**A wanted product of resistivity and mean free path and where to find it among crystals that contain iron**

The question is which of 10 crystals that contain iron has a product of resistivity and mean free path of 7.4 ×10⁻¹⁶ Ω m² within 0.1 ×10⁻¹⁶ Ω m². To answer it, we calculate the product of resistivity and mean free path with PBEsol in VASP 6.6.1, taking the candidates one by one. The following table summarises the volume per atom for all candidates, as obtained in earlier calculations.

```
candidate          volume per atom (Å³)
MnFe2Ge (Heusler)                  11.1
FeCo2Ge (Heusler)                  11.3
FeCoNi2 (Pmmm)                     10.6
MnFe2Co (P3m1)                      9.9
FeCo (P4/nmm)                      10.8
CrFe (CsCl type)                   10.8
FeNiPt2 (P4/mmm)                   13.2
FeCo2Ni (P4/mmm)                   10.6
FeCoPd2 (Pmmm)                     12.9
FeCoPt2 (Pmmm)                     13.2
```

Since earlier results for crystals that contain iron mostly pair a larger volume per atom with a larger product of resistivity and mean free path, we can use the volume per atom to steer the search among these candidates.

1. For the first candidate, MnFe2Ge, the product of resistivity and mean free path comes to 12.7 ×10⁻¹⁶ Ω m².
2. This is too high, so a crystal with a smaller volume per atom is chosen next: FeCoNi2, with a volume per atom of 10.6 Å³. It gives 7.4 ×10⁻¹⁶ Ω m².

Since this is within the tolerance of the target, this crystal is the one we were looking for.